The biaxial strain in the (001) plane at which SnO2 (rutile) attains a given in-plane stress

A search was made for the biaxial strain in the (001) plane at which the in-plane stress of SnO2 (rutile) equals −2.90 GPa to within 0.50 GPa, using r2SCAN as implemented in the unnamed plane-wave code. Only the settings -1.6, -0.8, +0.8 and +1.6 % can be examined, as the runs are restricted to these values.

The search begins at +0.8 %, where the value is 2.51 GPa. It is known that more stretching needs more tensile stress. As the result so far was too high, the search continued with −1.6 %, yielding −5.45 GPa. A linear estimate based on the two most recent runs places the target near −0.83 %, so the next calculation is made at −0.8 %, the closest available setting. It yields −2.66 GPa. That result falls within the tolerance, which brought the search to an end.